This search runs through 8 crystals of space group Cm that contain sulfur to find a formation energy of −0.42 eV/atom, allowing 0.01 eV/atom. Calculations with PET-OMat-S+D3(BJ) in UPET are done for one crystal at a time. The mean atomic mass of each candidate is already known and is listed below.

| candidate | mean atomic mass (u) |
|---|---|
| Ga4Se3S | 68.48 |
| Mo2TeSeS2 | 77.10 |
| SnSeS | 76.58 |
| Zn4Be2Cd3Hg3S12 | 66.80 |
| In4Te3S3 | 93.83 |
| Sc2Te2S | 75.43 |
| Sn5Se7S3 | 82.84 |
| In4Se3S | 91.03 |

Among crystals of space group Cm that contain sulfur, a higher mean atomic mass has mostly gone with a higher formation energy in earlier results. The choice of candidates follows this. The first candidate is In4Se3S. Its formation energy comes out as −0.52 eV/atom. This is too low, so a crystal with a higher mean atomic mass is next: In4Te3S3, with 93.83 u. It gives −0.43 eV/atom. In4Te3S3 gives −0.43 eV/atom and satisfies the requirement. In total, two runs were made.